In this exercise, we look for the pressure at which LuTaO4 (P-4m2) has a density of 11.29 g/cm³, to within 0.03 g/cm³. The calculations use PBEsol in VASP 6.6.1. You can only run the calculation at the following settings: 0, 3, 6 and 12 GPa.

The calculation at 0 GPa comes out at 10.72 g/cm³.

We move to 3 GPa, since the value so far is too low and pressure raises the density. This run gives 10.88 g/cm³.

A straight line through the last two runs reaches the target at about 10.7 GPa. The nearest available setting is 12 GPa, which gives 11.31 g/cm³.

That meets the target of 11.29 g/cm³ within the tolerance, and the search ends.